Selecting a crystal by maximum zone-centre phonon frequency without LO shift from crystals of four elements

Which of 11 crystals of four elements comes to a maximum zone-centre phonon frequency without LO shift of 321 cm⁻¹, within 20 cm⁻¹? Calculations with optB88-vdW in CP2K, made one candidate at a time, answer this.

The mean nearest-neighbour distance of each candidate is known from earlier calculations and is listed in the following table.

```
candidate   structure  mean nearest-neighbour distance (Å)
CsRbIBr        P4/mmm                                 3.64
Cs2ScAgCl6      Fm-3m                                 2.76
PbBiAsI2        P-6m2                                 3.13
WSnSe2S2         P3m1                                 2.58
GeBiSbTe4         R3m                                 3.05
AlGa2As2P       I-4m2                                 2.44
Cs2AgBiCl6      Fm-3m                                 2.93
HfTiNbN3         P3m1                                 2.18
HfSnSe2S2        P3m1                                 2.66
GaIn2Sb2As       P3m1                                 2.71
YSc2InN4         Pmmm                                 2.32
```

Among crystals of four elements, a larger mean nearest-neighbour distance has mostly gone with a lower maximum zone-centre phonon frequency without LO shift in earlier results. This guided the choice of candidates.

A first calculation for HfTiNbN3 gave 550 cm⁻¹. To bring the value down, I chose Cs2ScAgCl6, whose mean nearest-neighbour distance is larger at 2.76 Å. Its result was 300 cm⁻¹. A straight line through the last two results put the target at a mean nearest-neighbour distance of about 2.71 Å. Of the remaining candidates, GaIn2Sb2As came nearest (2.71 Å) and gave 206 cm⁻¹. GaIn2Sb2As did not follow the expected trend, and its result lies further from the target. Factors other than the mean nearest-neighbour distance evidently play a part. To bring the value up, I chose AlGa2As2P, whose mean nearest-neighbour distance is smaller at 2.44 Å. Its result was 380 cm⁻¹. From the last two results, a linear estimate pointed to a mean nearest-neighbour distance of about 2.53 Å. Among the remaining candidates, WSnSe2S2 was closest, with 2.58 Å, and its result was 332 cm⁻¹. With this result inside the tolerance, this crystal is the one sought, found after five runs.